Identifying a crystal of suitable band gap among crystals of space group P-4m2 that contain selenium

To find a band gap of 0.9 eV within 0.1 eV among 14 crystals of space group P-4m2 that contain selenium, the candidates are calculated one by one with PBEsol in FLEUR MaX-R8.1. The geometries had been optimized with r2SCAN prior to the calculations reported here.

For all candidates, the mean atomic mass is already available, as listed below.

```
candidate    mean atomic mass (u)
Pb2SeS                      131.4
Cd2TeSe                     107.8
InCuSe2                      84.1
Be2SeS                       32.3
TlCuSe2                     106.5
Ca2SeS                       47.8
Zn2TeSe                      84.3
Al3AuAs2Se2                  73.2
BeCdSe2                      69.8
Ba2CdSe2F2                   83.3
Al3CuAs2Se2                  56.5
ZnBeSe2                      58.1
Ca2CdSe2F2                   55.5
Hg2SeS                      128.1
```

Among crystals of space group P-4m2 that contain selenium, a higher mean atomic mass mostly goes with a smaller value of band gap, according to earlier results. The search makes use of this.

Starting with ZnBeSe2, the band gap is found to be 2.3 eV. Because the result is too high, TlCuSe2 is calculated next. Its mean atomic mass of 106.5 u is higher, and it yields 0.0 eV. A straight line through the previous two results reaches the target at a mean atomic mass of about 87.6 u. Calculating Zn2TeSe, the closest remaining candidate at 84.3 u, gives 0.9 eV. With this result the search for a crystal matching 0.9 eV is complete.